The task is to find, among 14 crystals of three elements, one whose volume per atom is 22.4 Å³ within 0.9 Å³. Candidates are calculated one by one with PBE, using VASP 6.6.1. As a guide, the known mean atomic mass of each candidate is collected in the table that follows.

| candidate | structure | mean atomic mass (u) |
|---|---|---|
| Sc2SO | P4/mmm | 34.5 |
| Ga2SnTe2 | P-3m1 | 102.7 |
| Ga2InAs3 | P3m1 | 79.8 |
| MgHgSe2 | P-4m2 | 95.7 |
| MgCdSe2 | R-3m | 73.7 |
| ZnSnN2 | I-42d | 53.0 |
| TlAgS2 | P4/mmm | 94.1 |
| Pd3PtB2 | P3m1 | 89.3 |
| LiTmH4 | Pmn2_1 | 30.0 |
| SiGeO4 | P6_3mc | 27.5 |
| Mg3SnO4 | P4/nmm | 32.0 |
| ZnAg2S2 | P-6m2 | 69.0 |
| Rb4ZnSb2 | P4/mmm | 93.0 |
| Mg3ZnS4 | P4/mmm | 33.3 |

In the search that follows, one guide is the trend seen earlier for crystals of three elements: where the mean atomic mass is higher, the volume per atom is mostly larger as well.

A first calculation, for SiGeO4, yields a volume per atom of 19.2 Å³.

Being too low, the value points to a higher mean atomic mass. Accordingly, Sc2SO (34.5 u) is calculated next, giving 14.8 Å³.

Against expectation, the calculation for Sc2SO leads away from the target. Since the mean atomic mass does not account for everything, more candidates have to be tried. Being too low, the value points to a higher mean atomic mass. Accordingly, ZnSnN2 (53.0 u) is calculated next, giving 13.9 Å³.

The result for ZnSnN2 moved away from the target, against the rule of thumb, so the mean atomic mass is evidently not all that counts. The search therefore continues. With the last value too low, MgCdSe2 is taken next, as its mean atomic mass (73.7 u) is higher. The calculation yields 22.4 Å³.

This crystal is the one sought, and the search ends after four runs.